Calculations with PBEsol in SIESTA determine the biaxial strain in the (0001) plane at which the band gap of Ti2Si3C5 (R3m) comes to 1.007 eV, within 0.003 eV. The crystal structures were relaxed beforehand with r2SCAN. The available settings are limited to -2.4, -1.2, 0, +1.2 and +2.4 %.

At 0 %, the first result is 0.930 eV. Since the value is too low and its trend unknown, the next run goes to -1.2 % and gives 0.867 eV. A linear estimate from the last two results puts the target near +1.5 %. The closest setting is +1.2 %, which gives 1.000 eV. Continuing in the same direction, the next run at +2.4 % gives 1.015 eV. Between the adjacent settings +1.2 % and +2.4 %, the result passes the target of 1.007 eV. Both values miss the tolerance. The best available is +1.2 %, giving 1.000 eV. Interpolating linearly, the target would be reached at about +1.8 %.